### Searching among crystals that contain indium for a wanted longitudinal speed of sound

We want to find, among 15 crystals that contain indium, a crystal with a longitudinal speed of sound of 2.852 km/s, allowing 0.200 km/s either way. The longitudinal speed of sound is calculated for one candidate after another with PBEsol in the unnamed plane-wave code. The table below gives the mean atomic mass of each candidate, which we know beforehand.

```json
[
  {"candidate": "AlGaIn2P4", "structure": "Cm", "mean atomic mass (u)": 56},
  {"candidate": "In3Rh2", "structure": "P-3m1", "mean atomic mass (u)": 110},
  {"candidate": "YAl2InN4", "structure": "P-42m", "mean atomic mass (u)": 39},
  {"candidate": "In4Te5O", "structure": "Cm", "mean atomic mass (u)": 111},
  {"candidate": "In2AgBiSe2", "structure": "I-4m2", "mean atomic mass (u)": 117},
  {"candidate": "In6Rh", "structure": "P4/mmm", "mean atomic mass (u)": 113},
  {"candidate": "GaIn2N3", "structure": "P3m1", "mean atomic mass (u)": 57},
  {"candidate": "Ti3InN2", "structure": "P6_3/mmc", "mean atomic mass (u)": 48},
  {"candidate": "AlGaIn2Sb3As", "structure": "Cm", "mean atomic mass (u)": 96},
  {"candidate": "InCuAu2", "structure": "P3m1", "mean atomic mass (u)": 143},
  {"candidate": "In2Cu2SnSb", "structure": "P-4m2", "mean atomic mass (u)": 100},
  {"candidate": "InCu2Au", "structure": "P-3m1", "mean atomic mass (u)": 110},
  {"candidate": "GaIn3P4", "structure": "Amm2", "mean atomic mass (u)": 67},
  {"candidate": "InCuSeS", "structure": "C2", "mean atomic mass (u)": 72},
  {"candidate": "In4NiAg", "structure": "P4/mmm", "mean atomic mass (u)": 104}
]
```

Earlier results for crystals that contain indium show that those with a higher mean atomic mass mostly have a lower longitudinal speed of sound. We can use this to guide our choice.

Starting with AlGaIn2P4, we get a longitudinal speed of sound of 5.579 km/s. Too high. The next candidate should have a higher mean atomic mass, so we take In6Rh, at 113 u, and get 2.896 km/s. This lies within the tolerance, so the search ends with this crystal.